### Finding a crystal with a given volume per atom among crystals that contain tungsten

Among 11 crystals that contain tungsten, we look for one whose volume per atom equals 11.1 Å³ to within 0.5 Å³. The volume per atom is calculated with r2SCAN+rVV10 in the unnamed code, one candidate after another.

We already know the mean atomic mass of all the candidates, and it is given in the following table.

| candidate | structure | mean atomic mass (u) |
|---|---|---|
| WO2 | R3m | 71.9 |
| NbW3Te4Se4 | P3m1 | 122.6 |
| MgMnW2O8 | P-1 | 47.9 |
| W4Te5Se3 | Cm | 134.2 |
| Re2W2Te7Se | P3m1 | 142.7 |
| WMoTe2S2 | P-6m2 | 99.9 |
| W2Mo2TeSe7 | Cm | 103.3 |
| W2Te3Se | P-3m1 | 138.2 |
| Ru4W | I4/m | 117.6 |
| RuW3CN3 | P3m1 | 88.3 |
| Ta2WTe2Se2S2 | P3m1 | 113.7 |

Since earlier results for crystals that contain tungsten mostly pair a higher mean atomic mass with a larger volume per atom, we can use the mean atomic mass to steer the search among these candidates. Our first choice is Ta2WTe2Se2S2, for which we obtain 22.8 Å³. This is too high, so a crystal with a lower mean atomic mass is chosen next: MgMnW2O8, with a mean atomic mass of 47.9 u. It gives 11.1 Å³. This crystal thus meets the target of 11.1 Å³ within the tolerance, and the search is complete after two runs.